The biaxial strain in the (0001) plane is to be found at which Al2AsP (P3m1) has a minimum direct gap of 1.475 eV, within 0.030 eV. Calculations are done with PBE in Quantum ESPRESSO. No settings other than 0, +1.2, +2.4 and +3.6 % are available for runs.

First, 0 % is tried, giving 1.834 eV.

The result from the first run, made at one end of the settings, is too high. The search is thus confined to one side, and +1.2 % follows. The value obtained is 1.661 eV.

A straight line through the last two runs reaches the target at about +2.5 %. The nearest available setting, +2.4 %, gives 1.486 eV.

The target of 1.475 eV is met within the tolerance. The search is complete after three runs.